## Search for the biaxial strain in the (010) plane that gives SiSn3O8 (Pmmm) the wanted strain normal to the plane

Here the question is at what biaxial strain in the (010) plane the strain normal to the plane of SiSn3O8 (Pmmm) comes to 0.9 % within 0.1 %, and it is answered by PBE calculations run in the unnamed code. At -2, -1, +1 and +2 %, and at no other setting, runs could be performed.

Starting at +2 %, the calculation yields -0.8 %.

Given that a crystal that is stretched in a plane usually gets thinner across it, and that the value so far is too low, the next setting is +1 %. It gives -0.4 %.

Next, -2 % is chosen as the available setting nearest to -2.2 %, where a straight line through the last two results meets the target. It gives 0.9 %.

That is close enough to 0.9 %, and the search concludes after three runs.